Which of 14 crystals that contain nitrogen has a mean nearest-neighbour distance of 1.9954 Å, within 0.0100 Å? The mean nearest-neighbour distance is calculated with PBE in VASP, one candidate at a time.

The mean atomic mass is already known for each candidate and is listed below.

\begin{tabular}{lrr}
\hline
candidate & structure & mean atomic mass (u) \\
\hline
ScAlGa6In4N12 & Cm & 46.57 \\
Al2InAs2N & I-4m2 & 55.44 \\
HfTiMo2CN3 & P3m1 & 59.04 \\
YSc4Al4InN10 & P-1 & 31.58 \\
TiWN & P4/nmm & 81.90 \\
Hf2Ti2TaN5 & R3m & 70.37 \\
Ta2Nb4C3N3 & Pc & 67.63 \\
TcN & NiAs type & 55.50 \\
ScAl4GaN6 & Cm & 25.55 \\
Li2HN & R3m & 7.22 \\
La3Si2N3O4 & Immm & 48.24 \\
Zr2NbN3 & P-3m1 & 52.90 \\
Hf2TiN3 & P2/m & 74.48 \\
Al2GaInN4 & Cm & 36.82 \\
\hline
\end{tabular}

Among crystals that contain nitrogen, a higher mean atomic mass has in earlier results mostly gone with a larger mean nearest-neighbour distance. The search makes use of this.

1. For the first candidate, Li2HN, the mean nearest-neighbour distance is found to be 1.4683 Å.
2. The result falls short of the target, so the search turns to a higher mean atomic mass. With TcN, whose mean atomic mass is 55.50 u, the value is 2.1526 Å.
3. The last two results, joined by a straight line, point to a mean atomic mass near 44.41 u. The closest remaining candidate, ScAlGa6In4N12 (46.57 u), gives 1.9960 Å.

This crystal is the one sought, and the search ends here.